The target was a band gap of 0.41 eV for Ga4As3P (Amm2), with a tolerance of 0.01 eV, and the setting to find was the strain along [100] under uniaxial stress. All runs used PBE+D3 in SIESTA 5.4.2. I used structures that had been relaxed beforehand with PBE. The calculations could only be run at 0, +1.2, +2.4 and +3.6 %.

Starting at +1.2 %, I got 0.49 eV. Too high, and one point was not enough to know the direction. A second run at +3.6 % gave 0.33 eV. From a linear estimate based on the last two runs, the target lay at about +2.4 %. I used +2.4 %, the nearest setting available, and got 0.41 eV. That matched the target of 0.41 eV within the tolerance, so I stopped.